Calculations (CHGNet 0.3.0, the chgnet package) are used to find at which pressure the density of BaSnSO2 (P4/mmm) equals 6.0 g/cm³, to within 0.1 g/cm³. The available settings are limited to 0, 2, 4 and 8 GPa.

The search begins at 0 GPa, which gives 5.7 g/cm³. Result so far: too low. It is known that pressure raises the density. Accordingly, 2 GPa was run next and gave 5.8 g/cm³. Right direction, too short a step. A run further on, at 4 GPa, gives 6.0 g/cm³. This falls within the tolerance, so no further settings were tried.